Using r2SCAN+D3(BJ) in GPAW 26.7.0, we look for the share of I replaced by Br that brings the lattice parameter b of BiI (C2/m) to 4.27 Å, within 0.01 Å. Calculations are available at 0, 25, 50, 75 and 100 % and at no other settings.

A first calculation at 50 % yields 4.31 Å. The result lies too high. One point alone does not show the trend, so we add a run at 75 %, which yields 4.28 Å. This meets the tolerance, and the search finishes.